### Determination of the biaxial strain in the (001) plane that gave Si13Ge3 (Pm) the wanted mean nearest-neighbour distance

At which biaxial strain in the (001) plane does the mean nearest-neighbour distance of Si13Ge3 (Pm) come to 2.374 Å, within 0.001 Å? PET-OMat-S calculations in UPET 0.3.1 were used to find out. The available runs covered -1.5, -0.75, 0, +0.75 and +1.5 %, and nothing in between or beyond.

At +1.5 %, the initial run yielded 2.385 Å. The last result was too high. The next setting, 0 %, was chosen on the side indicated by the fact that stretching a crystal usually moves its atoms apart. It gave 2.374 Å. The result met the target of 2.374 Å within the tolerance, so no further runs were made.